## Which biaxial strain in the (001) plane brings the density of Ag3Sb (Pmm2) to its target value

Our aim was to locate the biaxial strain in the (001) plane at which Ag3Sb (Pmm2) has a density of 9.788 g/cm³, allowing a deviation of 0.006 g/cm³, and we did this through a series of PET-OMAD-S calculations in UPET. Only the settings 0, +0.5, +1 and +1.5 % were available for runs, and no values between them have been computed.

We began at 0 % and obtained 9.804 g/cm³. The value obtained so far was too high, and since stretching a crystal usually lowers its density, the search moved to +0.5 %, which gave 9.776 g/cm³. The settings 0 % and +0.5 % are neighbours, and the target of 9.788 g/cm³ lies between their results, yet both miss it by more than the tolerance allows. The closest result came from +0.5 %, at 9.776 g/cm³, and a linear interpolation suggests the target would be reached at about +0.29 %.